Dependence of the volume per atom of Si (Cmcm) on biaxial strain in the (100) plane

Calculations with spline MEAM in LAMMPS 22 Jul 2025 are used to find the biaxial strain in the (100) plane at which the volume per atom of Si (Cmcm) is 21.0 Å³, within 0.1 Å³. Only the settings -3, -1.5, 0, +1.5 and +3 % are accessible to the calculations.

Starting at −3 %, the calculation returns 20.2 Å³.

The current value is too low. It is known that stretching a crystal usually gives it more volume. The search therefore moves to −1.5 %, which yields 20.6 Å³.

A straight line through the last two runs reaches the target at about 0.0 %. The nearest available setting, 0 %, gives 21.0 Å³.

Since this is within the tolerance, the search terminates here, having required three runs.